Among 11 films that contain silicon, which one has a work function of 4.63 eV? The tolerance is 0.05 eV. Candidates are calculated one after another with r2SCAN in the unnamed plane-wave code.

The mean nearest-neighbour distance of each candidate is known from earlier calculations. The values are listed below.

```
candidate           crystal structure                     film  mean nearest-neighbour distance (Å)
TiMo2Si6(001)                    C222                   13.0 Å                                2.499
Ti2SiGe(010)                     C2/m                    5.5 Å                                2.631
Si3C(11-20)                         –   8 Å, Si at the surface                                1.993
Ca5Co6Pd4Si10(100)                  –  10 Å, Pd at the surface                                2.423
HfVSi4(010)                      Amm2                    3.6 Å                                2.412
RuSi(001)                       P2_13                   16.6 Å                                2.385
MoSi2(110)                     I4/mmm                    6.8 Å                                2.547
Zr3Hf4TiSi8(001)                    –  12 Å, Ti at the surface                                2.537
Pd2SiGe(010)                   Pmc2_1                   12.3 Å                                2.441
Ti3V2Si10(001)                      –   11 Å, V at the surface                                2.464
ZrTiSi2(010)                   Pmn2_1                    6.8 Å                                2.491
```

Among films that contain silicon, a larger mean nearest-neighbour distance mostly goes with a smaller work function. The search uses this rule to choose the next candidate.

The first candidate is Ti3V2Si10(001). Its work function comes out as 4.06 eV.

The value is below the target. The next candidate needs a smaller mean nearest-neighbour distance. RuSi(001) has 2.385 Å and gives 4.65 eV.

This crystal meets the requirement. The search ends after two runs.